## Screening crystals of space group I4/mmm for a given density

Using PBE in the unnamed code, I calculate the density of one candidate at a time, looking among 12 crystals of space group I4/mmm for a value of 6.984 g/cm³ within 0.300 g/cm³. Below, I list the known mean atomic mass of every candidate.

| candidate | mean atomic mass (u) |
|---|---|
| Be3Sn | 36.44 |
| Ga3Mo | 76.28 |
| AlGa2N3 | 34.74 |
| Ca3W | 76.02 |
| Sc3Cu | 49.60 |
| Sn3Te | 120.93 |
| As2O | 55.28 |
| In2W | 137.83 |
| ZrHf2 | 149.40 |
| Na3TlCl4 | 51.89 |
| ZrC4 | 27.85 |
| BP3 | 25.93 |

Earlier results for crystals of space group I4/mmm show that those with a higher mean atomic mass mostly have a higher density. I use this to guide the choice.

My first run is for Ca3W. The density is 4.504 g/cm³. Since the value falls short, I move to a higher mean atomic mass and choose Sn3Te (120.93 u). The result is 6.876 g/cm³. That puts it within the tolerance of the target, so this is the crystal sought, found after two runs.